## Finding the biaxial strain in the (001) plane that gives NiMo (P4/mmm) a chosen maximum zone-centre phonon frequency without LO shift

The question was at which biaxial strain in the (001) plane the maximum zone-centre phonon frequency without LO shift of NiMo (P4/mmm) reached 195.5 cm⁻¹, within 1.0 cm⁻¹. We answered it with MACE-MPA-0 calculations in MACE. We could run the calculations at -0.8, 0, +0.8 and +1.6 % and at no other settings.

First we tried 0 %. That gave 202.4 cm⁻¹. This was too high. With one run only, the direction was unknown. A run at +1.6 % gave 188.5 cm⁻¹. A straight line through the last two runs reached the target at about +0.79 %. The nearest available setting was +0.8 %. It gave 194.8 cm⁻¹. This lay within the tolerance of the target, so we stopped.